The aim was to identify, among 8 crystals that contain arsenic, a crystal whose band gap equals 4.1 eV to within 0.1 eV. Calculations at the SCAN level were run with GPAW for one candidate at a time. The calculations were based on structures relaxed in advance with r2SCAN.

The mean atomic mass was available for every candidate in advance and is tabulated below.

| candidate | mean atomic mass (u) |
|---|---|
| GaAsO4 (P3_121) | 34.8 |
| NbAs (I4_1md) | 83.9 |
| Cs3Bi2AsF18 (P-3) | 51.4 |
| Al3SbAsP (Cm) | 51.4 |
| Al6As5P (Pm) | 47.3 |
| InBAsN (P3m1) | 53.6 |
| BaZnAsF (P4/nmm) | 74.2 |
| Al7GaAs8 (P-4m2) | 53.6 |

For crystals that contain arsenic, it was found earlier that the band gap is mostly smaller where the mean atomic mass is higher. This trend is used in selecting candidates.

1. The search was started with Cs3Bi2AsF18. Its band gap was found to be 3.7 eV.
2. Since the last result was too low, a candidate with a lower mean atomic mass was taken. For Al6As5P (47.3 u), 1.7 eV was obtained.
3. Against expectation, the value for Al6As5P lies further from the target. Evidently the mean atomic mass does not determine the outcome alone. The search was continued. A result below the target was obtained, so GaAsO4 was selected, having a lower mean atomic mass of 34.8 u. The calculation gave 4.1 eV.

The target of 4.1 eV is thus met within the tolerance, and the search is concluded after three runs.